The band gap of ZrO2 (fluorite) should come to 4.551 eV (tolerance 0.006 eV). The pressure is varied, and each setting is calculated with mBJ in VASP 6.6.1. The crystal structures were relaxed beforehand with PBE. Runs can be done only at 0, 2.5, 5, 7.5 and 10 GPa.

The first setting tried is 0 GPa, which gives 4.431 eV.

Too low on the first run, which already used an extreme setting. The remaining choices all lie on one side. Trying 2.5 GPa: 4.464 eV.

Drawing a straight line through the two latest results points to roughly 9.1 GPa. At 10 GPa, the nearest setting, the value is 4.552 eV.

That is within the tolerance of the target, so the search stops here.